Calculations with PBE+SOC in Elk determine the strain along [111] under uniaxial stress at which the band gap of BeSe (zinc blende) comes to 2.441 eV, within 0.010 eV. Geometries come from a prior relaxation with PBEsol. Runs can be performed at -3.6, -2.4, -1.2 and 0 % and at no other setting.

Starting at 0 % gives 2.473 eV. The first run used an extreme setting and gave a value that is too high, which leaves settings on one side only. The next is -2.4 %, giving 2.321 eV. With the target between the results at -2.4 % and 0 %, the next run at -1.2 % gives 2.406 eV. The search ends without a match. Settings -1.2 % and 0 % are neighbours whose results bracket 2.441 eV, yet both fall outside the tolerance. Closest is 0 %, at 2.473 eV, and a straight line between the two results meets the target near -0.6 %.